Maximum atomic spin moment of crystals of the Cu3Au type: search for a target value

Target: a maximum atomic spin moment of 1.041 μB, within 0.090 μB. Candidates: 8 crystals of the Cu3Au type. Method: PBEsol in FLEUR, one candidate per run. Values of density of states near the Fermi level for each candidate, from earlier calculations, are listed below.

| candidate | DOS within 0.2 eV of the Fermi level (states/eV per atom) |
|---|---|
| Mn3Pd | 1.3 |
| NiPt3 | 1.6 |
| TmAl3 | 2.6 |
| FeNi3 | 0.7 |
| GdIn3 | 0.5 |
| AlFe3 | 0.6 |
| CoPt3 | 1.4 |
| TaFe3 | 1.1 |

For crystals of the Cu3Au type, earlier results indicate that a higher density of states near the Fermi level mostly goes with a smaller maximum atomic spin moment. The next candidate is chosen on this basis. FeNi3 is calculated first and gives 2.840 μB. Above target. Next is Mn3Pd, with a higher density of states near the Fermi level (1.3 states/eV per atom). Result: 0.454 μB. Fitting a straight line to the last two points, the target corresponds to a density of states near the Fermi level near 1.2 states/eV per atom. TaFe3, at 1.1 states/eV per atom, is the nearest candidate left and yields 1.044 μB. This is the required crystal. The search is complete after three runs.